Which pressure brings ZnS (wurtzite) to the wanted Grüneisen parameter?

At which pressure does the Grüneisen parameter of ZnS (wurtzite) come to 0.56, within 0.03? We run PET-OMAD-S calculations in UPET 0.3.1 to find out. We restrict the search to 0, 2.5, 5 and 10 GPa, since the setup allows runs at these settings only.

The first run, at 0 GPa, gives 0.98. At the outermost setting the first run gives a value that is too high. The remaining candidates all lie on one side, and the next run, with 2.5 GPa, gives 0.69. Still short of the target, we push further to 5 GPa, which gives 0.58. This is within the tolerance, so the search ends.